This section searches 13 crystals of space group P6_3mc for one with a mean nearest-neighbour distance of 2.0577 Å within 0.0300 Å. Each candidate's mean nearest-neighbour distance is calculated in turn with PBE, using VASP 6.6.1.

The table below lists the known mean atomic mass of each candidate.

```json
[
  {"candidate": "CaIn2SbP", "mean atomic mass (u)": 84.5},
  {"candidate": "SiGe3", "mean atomic mass (u)": 61.5},
  {"candidate": "IrBC", "mean atomic mass (u)": 71.7},
  {"candidate": "SiC", "mean atomic mass (u)": 20.0},
  {"candidate": "TiSi2C3", "mean atomic mass (u)": 23.3},
  {"candidate": "Cd2HgS3", "mean atomic mass (u)": 86.9},
  {"candidate": "AlNO4", "mean atomic mass (u)": 17.5},
  {"candidate": "ScAuC", "mean atomic mass (u)": 84.6},
  {"candidate": "GeSnC2", "mean atomic mass (u)": 53.8},
  {"candidate": "Al2GaN3", "mean atomic mass (u)": 27.6},
  {"candidate": "WMo3N4", "mean atomic mass (u)": 66.0},
  {"candidate": "LiCoO2", "mean atomic mass (u)": 24.5},
  {"candidate": "GaIn3N4", "mean atomic mass (u)": 58.8}
]
```

Among crystals of space group P6_3mc, a higher mean atomic mass has mostly gone with a larger mean nearest-neighbour distance in earlier results. This trend is used to choose which candidate to try. The search starts with Al2GaN3, which gives 1.9161 Å. Since the result is below the target, GeSnC2 is chosen next for its higher mean atomic mass of 53.8 u. Its result is 2.0448 Å. This is the crystal that was sought, and the search ends here.